This part of the data set asks at which biaxial strain in the (001) plane the volume per atom of Ni2P2O7 (P2_1/c) reaches 10.31 Å³, within 0.02 Å³. The answer comes from calculations with PBEsol in VASP. Within this data set, results can only be looked up at -2, -1, 0, +1 and +2 %.

The first setting tried is −2 %, and the result is 10.02 Å³. We know that stretching a crystal usually gives it more volume. With the value so far too low, the next run is placed at −1 %. It gives 10.11 Å³. From a straight line through the last two points, the target lies at about +1.2 %. The run at +1 %, which is closest to that, gives 10.31 Å³. That meets the target: at +1 %, the result is 10.31 Å³. The search took three runs.